For FeSn (P6/mmm), the task is to find the biaxial strain in the (0001) plane at which the volume per atom comes to 17.7 Å³, give or take 0.1 Å³. The runs were done with PBE in VASP. Keep in mind that we can only run the calculations at -1.2, 0, +1.2 and +2.4 %, so the answer has to be one of those settings.

I started at 0 %, which gives 18.0 Å³. The current result is too high, and stretching a crystal usually gives it more volume. Putting those two together, the next setting to try was −1.2 %. It gave 17.7 Å³. This result is within the tolerance, which ends the search.